### Reaching a target lattice parameter a in TiNbAl6 (Cmmm) by varying the share of Al replaced by Sn

The task is to find the share of Al replaced by Sn that brings the lattice parameter a of TiNbAl6 (Cmmm) to 5.4240 Å, within 0.0050 Å. Each run is an r2SCAN calculation in the unnamed plane-wave code. Runs are available only at 0, 2.78, 4.17 and 16.67 %.

The starting point is 2.78 %. There the value is 5.4354 Å. We are above the target. To learn the direction, a second run is needed. At 16.67 % it gives 5.5179 Å.

A straight line through the last two runs reaches the target at about 0.9 %. The nearest available setting is 0 %. It gives 5.4116 Å. Consider the neighbours 0 % and 2.78 %. One result lies below 5.4240 Å, the other above. Both lie outside the tolerance. The closer of the two is 2.78 %, at 5.4354 Å. Drawing a straight line between them gives about 1.4 % for the target.

All runs so far are collected below in the order in which they were carried out.

```
share replaced (%)	a (Å)
2.78	5.4354
16.67	5.5179
0	5.4116
```